Among 11 crystals of four elements, one with a band gap of 0.793 eV, within 0.090 eV, was sought. The band gap was calculated for one candidate at a time with GPAW at the LDA level. The crystal structures had been relaxed beforehand with r2SCAN. The following table lists the candidates together with their known mean atomic mass.

| candidate | structure | mean atomic mass (u) |
|---|---|---|
| Ba2YScSe5 | Cmc2_1 | 89 |
| HfSiGe2O8 | Pm | 40 |
| K2TiAg2Te4 | P4_2/mcm | 95 |
| MgCd2SeS2 | Imm2 | 65 |
| Cs2PtH3F3 | Fmm2 | 58 |
| SnPbSeS | P4/mmm | 109 |
| Pb6Te3SeS2 | Cm | 147 |
| Zr10AlGaPb6 | P-31m | 125 |
| Hg5PbSe3S3 | Cm | 129 |
| Na3In2CoO6 | C2/m | 38 |
| Li2TaNbO6 | C2 | 38 |

Among crystals of four elements, a higher mean atomic mass has mostly been found together with a smaller band gap in earlier results. The choice of the next candidate is guided by this. The search was started with Li2TaNbO6. Its band gap was found to be 3.693 eV. Since the last result was too high, a candidate with a higher mean atomic mass was taken. For Pb6Te3SeS2 (147 u), 0.517 eV was obtained. Drawing a straight line through the previous two results pointed to a mean atomic mass of about 138 u. Among those left, Hg5PbSe3S3 (129 u) was closest. Its result was 0.000 eV. Against expectation, the value for Hg5PbSe3S3 lies further from the target. Evidently the mean atomic mass does not determine the outcome alone. The search was continued. Since the last result was too low, a candidate with a lower mean atomic mass was taken. For K2TiAg2Te4 (95 u), 0.791 eV was obtained. This crystal meets the tolerance and is recorded as the result of the search, which required four runs.